Calculations with PBE+D3(BJ) in VASP 6.6.1 were run to find the biaxial strain in the (0001) plane that brings the volume per atom of Te (P3_221) to 32.0 Å³, within 0.1 Å³. At present, runs can be set up at -2, -1, 0, +1 and +2 % only.

At +1 %, the first run gives 32.4 Å³. It is known that stretching a crystal usually gives it more volume. As the current value is too high, the next setting is 0 %, and it gives 32.0 Å³. With this, the search is complete after two runs.